# The biaxial strain in the (100) plane at which Sn4PbTe5 (I4/mmm) attains a specified density

The density of Sn4PbTe5 (I4/mmm) is to be brought to 6.848 g/cm³, within 0.010 g/cm³, by adjusting the biaxial strain in the (100) plane. All runs use PBEsol in VASP 6.6.1. The admissible settings are limited to 0, +1, +2 and +3 %.

A first calculation is made at 0 %, with the result 6.935 g/cm³.
At this stage the result is too high. It is known that stretching a crystal usually lowers its density. The search therefore moves to +1 %, where the value is 6.841 g/cm³.
The value is sufficiently close to the target of 6.848 g/cm³, and the search is complete after two runs.
By interpolation, a value of precisely 6.848 g/cm³ corresponds to roughly +0.93 %.